Calculations with PBE+U in SIESTA were used to find the pressure giving BaSrTi2O6 (P4/mmm) a band gap of 2.239 eV, within 0.007 eV. The crystal structures had been relaxed with PBE beforehand. Runs were possible only at the following settings: 0, 3, 6 and 12 GPa.

The run at 0 GPa came first and gave 2.103 eV. With the first run already at the end of the available settings and its result too low, only one side was left to search. The run at 6 GPa followed and gave 2.179 eV.

A straight line through the last two runs reached the target at about 10.7 GPa. The nearest setting available, 12 GPa, gave 2.241 eV. The value lay within the tolerance, which ended the search.